Using PBEsol in FLEUR, I searched for the share of Ba replaced by Sr at which the calculated band gap of BaO (rock salt) equals 2.106 eV to within 0.030 eV. All calculations start from structures that I relaxed previously with r2SCAN. Calculations can be carried out only at the following settings: 0, 25, 50, 75 and 100 %.

The first run, at 100 %, gave 3.204 eV. Starting from an extreme setting gave a value that was too high. With every remaining setting on one side, 75 % was tried next, and the result was 2.395 eV.

This step went the right way but fell short, so the next run used 50 %. It gave 2.126 eV. This lies within the tolerance around the target of 2.106 eV, so I ended the search after three runs.